Finding the biaxial strain in the (110) plane at which BaSrTi2O6 (P4/mmm) reaches a set mean nearest-neighbour distance

For BaSrTi2O6 (P4/mmm), find the biaxial strain in the (110) plane at which the mean nearest-neighbour distance comes to 2.109 Å within 0.001 Å. Each run is a calculation with PBEsol in GPAW 26.7.0. At settings other than -1.5, -1, -0.5 and 0 %, no runs are possible.

A first calculation at -1.5 % yields 2.102 Å. Next step: -1 %, chosen because the value is too low and stretching a crystal usually moves its atoms apart. This run gives 2.108 Å. Since this lies within the tolerance of the target value, no further runs are needed.